At which share of Se replaced by Te does the lattice parameter c of InCuSeS (P1) reach 8.27 Å, within 0.01 Å? Calculations with r2SCAN in the unnamed plane-wave code answer this. The data set covers 0, 25, 50, 75 and 100 % and no other settings.

At 0 %, the first run gives 8.05 Å. The first run used a setting at one end of the range. Its result was too low. Only settings on one side are left. The next run uses 25 % and gives 8.12 Å. By a straight line through the last two points, the target lies at about 79 %. Nearest setting: 75 %. Result: 8.28 Å. That is within the tolerance. In total the search took three runs.